Biaxial strain in the (0001) plane as a means of setting the density of ZnCdHg2Te2S2 (P3m1)

At what biaxial strain in the (0001) plane does the density of ZnCdHg2Te2S2 (P3m1) reach 7.00 g/cm³, within 0.02 g/cm³? We answer this with LDA calculations in VASP 6.6.1. Runs are limited to -2, -1, 0, +1 and +2 %, and no intermediate settings are available.

The initial calculation at 0 % yields 6.83 g/cm³. So far the value is too low. It is known that stretching a crystal usually lowers its density. The search therefore moves to −1 %, which gives 6.92 g/cm³. Drawing a straight line through the two most recent points gives about −1.9 % for the target. The closest setting we can use is −2 %, and it yields 7.01 g/cm³. This lies within the tolerance, and the search is complete after three runs in total.

For reference, every run discussed so far is summarised below, in the order in which it was made.

| strain (%) | density (g/cm³) |
|---|---|
| 0 | 6.83 |
| −1 | 6.92 |
| −2 | 7.01 |